Using PBE in CP2K 2026.2, we determine at which share of Si replaced by In the lattice parameter b of CoPtSi2 (Pmc2_1) comes to 5.957 Å, within 0.009 Å. For this question, results exist at 0, 6.25, 12.5 and 25 % only.

We begin at 25 %, where the calculation gives 6.130 Å.

The search began at one boundary of the settings, where the value proved too high. Moving to the only side left, it tries 12.5 % and finds 6.074 Å.

The last step went the right way but not far enough, so the next run goes further, to 6.25 %. It gives 6.032 Å.

Going on in the same direction, the next calculation is at 0 %. It gives 5.958 Å.

The value is within the tolerance, which completes the search after four runs.